# Searching among crystals of space group I-4 for a chosen band gap

Here 9 crystals of space group I-4 are screened for a band gap of 4.4 eV, within 0.2 eV. The band gap of each candidate is computed separately with PBE in CP2K. Before these calculations, all structures were relaxed with PBEsol.

The candidates and their known mean atomic masses are listed below.

```
candidate   mean atomic mass (u)
TlCuSn2P4                     79
SrCaHfTaO6                    58
ZnCdNi4O8                     39
HfZn4SiO8                     43
BPSe4                         60
TlAgSn2P4                     84
GaInTe5                      118
GaPO4                         27
ZrHfVGeO8                     43
```

The choice of candidates rests on earlier results for crystals of space group I-4. In these, the band gap is mostly smaller where the mean atomic mass is higher.

1. Beginning with TlCuSn2P4, the calculated band gap is 0.0 eV.
2. Being below the target, this calls for a candidate with a lower mean atomic mass. GaPO4, at 27 u, gives 4.8 eV.
3. Line through the last two results: mean atomic mass ≈ 31 u. Nearest candidate left is ZnCdNi4O8 at 39 u. It gives 0.0 eV.

The search ended after three runs without a match. The results so far and the rule that guided the search place the wanted crystal at a mean atomic mass between 27 u and 39 u. None of the untried candidates has a mean atomic mass in that interval. The closest result was that of GaPO4, at 4.8 eV.